To determine the biaxial strain in the (001) plane at which ZnF2 (rutile) attains a basal-plane lattice thermal conductivity at 300 K of 4.6 W/(m K), within 0.1 W/(m K), a series of PET-OMAD-S calculations was carried out in UPET 0.3.1. Calculations are available only at 0, +1, +2 and +3 %, so the search is confined to these settings.

The search begins at +1 %, where the value is 6.0 W/(m K). The value is too high, but the direction of the required change is not yet known. A calculation at +3 % gives 4.7 W/(m K). This is close enough to the target of 4.6 W/(m K), and the search ended after two runs.